Calculations with SevenNet-l3i5 in SevenNet were used to determine the biaxial strain in the (0001) plane for which Li2TaNbO6 (R-3) reaches a volume per atom of 11.25 Å³, within 0.03 Å³. Calculations are available only at 0, +1.5, +3 and +4.5 %, so the answer is limited to these settings.

The first run, at 0 %, gives 11.03 Å³. The value so far is too low, and since stretching a crystal usually gives it more volume, the next run moved to +3 %, which gave 11.44 Å³. A linear estimate from the last two runs points to about +1.6 %. We used +1.5 %, as near to this as possible, and found 11.23 Å³. The result falls within the tolerance, so no further runs are needed. In total the search took three runs.